## How to screen crystals of space group I4_1/amd for a target minimum direct gap

Using PBEsol in CP2K, we will calculate the minimum direct gap of 12 crystals of space group I4_1/amd one by one until we find one at 1.613 eV, allowing a deviation of 0.200 eV. The structures used here were relaxed beforehand with a different method, r2SCAN.

To guide the choice, the table below gives the known mean atomic mass for every candidate.

| candidate | mean atomic mass (u) |
|---|---|
| ZrO2 | 41.07 |
| Ag2PbO2 | 90.99 |
| YPO4 | 30.65 |
| HfO2 | 70.16 |
| ScPO4 | 23.32 |
| ZrHfO4 | 55.62 |
| SrAg2O2 | 67.07 |
| InPO4 | 34.96 |
| BaAg2O2 | 77.01 |
| CaAg2O2 | 57.56 |
| SrCu2O2 | 49.34 |
| LuPO4 | 44.99 |

Here a trend helps: among crystals of space group I4_1/amd, a higher mean atomic mass mostly goes with a smaller minimum direct gap, according to earlier results. This guides which candidate to try next.

The first candidate is YPO4, and its minimum direct gap comes out as 5.933 eV.

Because the result is too high, we choose BaAg2O2, whose mean atomic mass of 77.01 u is higher. Its result is 1.646 eV.

That value is close enough to the target of 1.613 eV, and this crystal is the one the search was after. It took two runs.